The goal here is to find the pressure at which Ni3Ge (Cu3Au type) has a volume per atom of 10.701 Å³, within 0.020 Å³. We answer this with PBEsol, using GPAW 26.7.0. Keep in mind that the settings are fixed in advance. Only 0, 2, 4, 6 and 8 GPa can be used.

We start at 0 GPa. This gives 10.982 Å³. At this point the value is too high. It is known that pressure lowers the volume per atom, so the search moves to 4 GPa. The result there is 10.792 Å³. The last two runs define a straight line, which crosses the target at about 5.9 GPa. At 6 GPa, the nearest available setting, the result is 10.704 Å³. This meets the tolerance, and the search finishes.